I search 8 crystals that contain carbon for a static permittivity of 11.1, allowing 0.1. One candidate at a time, I compute the static permittivity with PBEsol in the unnamed code.

For each candidate I already know the band gap from earlier calculations:

| candidate | structure | band gap (eV) |
|---|---|---|
| Al4C3 | R-3m | 1.251 |
| CaZnC2O6 | R-3 | 4.050 |
| GeC | P6_3mc | 2.046 |
| CuCSN | R3m | 2.078 |
| CaMgC2O6 | R-3 | 5.079 |
| CaCdC2O6 | R-3 | 3.582 |
| SiC | zinc blende | 1.243 |
| SiC | P6_3mc | 2.117 |

Among crystals that contain carbon, a larger band gap has mostly gone with a lower static permittivity in earlier results, and this guides my choice. For Al4C3, my first candidate, I obtain 17.3. To bring the value down I need a larger band gap, so I calculate CaCdC2O6 (3.582 eV) and find 9.5. The value is too low, so the next candidate is CuCSN, with a smaller band gap of 2.078 eV. It yields 5.7. The value for CuCSN moved the wrong way. The band gap is clearly not the only thing that counts, and I continue. To bring the value up I need a smaller band gap, so I calculate GeC (2.046 eV) and find 11.1. That matches the target of 11.1 within the tolerance, so I stop here.